### Tuning the density of MgCdSn2O6 (R3) by biaxial strain in the (0001) plane

Using SevenNet with SevenNet-l3i5, we searched for the biaxial strain in the (0001) plane that brought the density of MgCdSn2O6 (R3) to 6.268 g/cm³, within a tolerance of 0.010 g/cm³. Only the settings -2, -1, 0, +1 and +2 % were available for the calculations.

A first calculation was performed at -2 % and yielded 6.339 g/cm³. Because stretching a crystal usually lowers its density and the last result was too high, the search proceeded to 0 %. This run gave 6.197 g/cm³. A linear estimate from the last two runs placed the target near -1.0 %. The run at -1 %, the closest available setting, yielded 6.267 g/cm³. The target of 6.268 g/cm³ was thus met within the tolerance, and no further runs were made.